The following question is considered: at which biaxial strain in the (10-10) plane is a volume per atom of 8.205 Å³ obtained for SiGe3O8 (R-3), within 0.020 Å³? It is answered by calculations with PBEsol in Quantum ESPRESSO. The settings open to calculation are restricted to -3, -2, -1 and 0 %.

The search is begun at -2 %, where 8.095 Å³ is obtained. The value obtained so far is too low. Since stretching a crystal usually gives it more volume, the next run is made at 0 %, which gives 8.324 Å³. A linear estimate from the last two runs places the target at about -1.0 %. The run is therefore made at -1 %, the nearest available setting, and yields 8.208 Å³. This value lies within the tolerance of the target, so the search is concluded after three runs.